Among 8 crystals with the rock-salt structure, I searched for one with a lattice parameter a of 4.913 Å, to within 0.070 Å, calculating candidates one by one with revPBE+D3(BJ) in CP2K 2026.2. The candidates and their mean atomic masses, which are already known:

```json
[
  {"candidate": "AlN", "mean atomic mass (u)": 20.5},
  {"candidate": "BN", "mean atomic mass (u)": 12.4},
  {"candidate": "AlP", "mean atomic mass (u)": 29.0},
  {"candidate": "KH", "mean atomic mass (u)": 20.1},
  {"candidate": "LiBr", "mean atomic mass (u)": 43.4},
  {"candidate": "SrS", "mean atomic mass (u)": 59.8},
  {"candidate": "AlAs", "mean atomic mass (u)": 51.0},
  {"candidate": "AlSb", "mean atomic mass (u)": 74.4}
]
```

I rely on a trend seen in earlier results for crystals with the rock-salt structure: those with a higher mean atomic mass mostly have a larger lattice parameter a. I start with LiBr, which gives 5.350 Å. The result is too high. Next is AlP, whose mean atomic mass is lower at 29.0 u, and it gives 4.953 Å. This is the crystal I was looking for.